We search 12 crystals that contain tellurium for a crystal whose longitudinal speed of sound is 4.39 km/s to within 0.09 km/s. Each candidate is calculated separately with SevenNet-l3i5+D3(BJ), using SevenNet.

From earlier calculations we already know the mean nearest-neighbour distance of every candidate, as the following table shows.

```
candidate           mean nearest-neighbour distance (Å)
Mg7ZnTeSeS6 (Cm)                                 2.4430
Na3SbTe4 (I-43m)                                 2.9428
MgHgTeSe (R3m)                                   2.6585
Zn5TeSe2S2 (I-4m2)                               2.4191
Sc2Te3 (R-3m)                                    2.8611
AgInTe2 (I-42d)                                  2.7754
MgZn2Cd3Te6 (P3m1)                               2.7421
AlInCu2Te4 (I-4)                                 2.5994
Mg5Zn3TeSeS6 (Cm)                                2.4075
Mg4TeSe3 (Cm)                                    2.5871
LaAgTeO (P3m1)                                   2.4390
CdHgTeSe (R3m)                                   2.7008
```

We can use a trend from earlier results for crystals that contain tellurium: those with a larger mean nearest-neighbour distance mostly show a lower longitudinal speed of sound.

Starting with Mg5Zn3TeSeS6, we obtain 5.00 km/s.

Because the last result is too high, the next choice is Mg4TeSe3, a crystal with a larger mean nearest-neighbour distance (2.5871 Å). It gives 4.33 km/s.

With this result inside the tolerance, the search stops here, after two runs.